### Which of the crystals that contain selenium meets a minimum direct gap target

Target minimum direct gap 1.06 eV, tolerance 0.04 eV, among 14 crystals that contain selenium. Calculations one candidate at a time, PBE+D3(BJ) in GPAW 26.7.0. Candidates and their formation energy from prior calculations:

| candidate | structure | formation energy (eV/atom) |
|---|---|---|
| W3MoSe3S5 | Cm | −0.825 |
| PtSn2SeS5 | P3m1 | −0.475 |
| Ga4Se3S | P-6m2 | −0.600 |
| W4TeSe7 | Cm | −0.494 |
| HfSnSe4 | P-3m1 | −0.851 |
| Bi3SbTe3Se3 | Pm | −0.257 |
| Bi4TeSe5 | C2/m | −0.345 |
| WMo2Se4S2 | Cm | −0.763 |
| SnSeS | P1 | −0.461 |
| SiSnSe2S2 | P2/m | −0.453 |
| Y2TeSeO | R3m | −2.239 |
| GaSe | R3m | −0.566 |
| GaInSe3 | R3m | −0.526 |
| CdSbSe3 | C2/m | −0.179 |

For crystals that contain selenium, formation energy and minimum direct gap have mostly moved in opposite directions in earlier results: a higher formation energy, a smaller minimum direct gap. Candidates are picked accordingly.

Run 1: GaSe. Result 0.79 eV.

Since the value is below the target, HfSnSe4 follows, with its lower formation energy of −0.851 eV/atom. It gives 0.96 eV.

A lower formation energy should raise the result. Candidate Y2TeSeO (−2.239 eV/atom) gives 1.05 eV.

The target was 1.06 eV, and this crystal meets it. Search stopped after three runs.